## Selecting from crystals of space group R-3m by minimum direct gap

Among 12 crystals of space group R-3m, we look for one with a minimum direct gap of 1.90 eV, within 0.20 eV. The minimum direct gap is calculated with PBE+D3(BJ) using CP2K 2026.2, for one candidate after another.

We begin with what is already known. Earlier calculations provide the formation energy for every candidate, and these values are collected here.

| candidate | formation energy (eV/atom) |
|---|---|
| NaIF2 | −1.7493 |
| KIF2 | −1.9157 |
| CsIF2 | −1.9766 |
| MgS2 | −0.9441 |
| Sr2NCl | −1.5857 |
| RbIF2 | −1.9358 |
| KNaCl2 | −2.0606 |
| RbBiO2 | −1.3202 |
| NaAgCl2 | −1.2431 |
| NaLiCl2 | −1.9889 |
| LiAsO2 | −1.2639 |
| LiSbO2 | −1.2573 |

In earlier results for crystals of space group R-3m, the formation energy and the minimum direct gap have mostly moved in opposite directions, so that a higher formation energy usually means a smaller minimum direct gap. We follow this pattern when choosing the next candidate.

We begin with RbBiO2. Its minimum direct gap comes out as 1.57 eV.

That is too low, so the next candidate should have a lower formation energy: Sr2NCl, at −1.5857 eV/atom. It gives 1.89 eV.

Since the result lies within the tolerance of the target, this is the crystal we were searching for.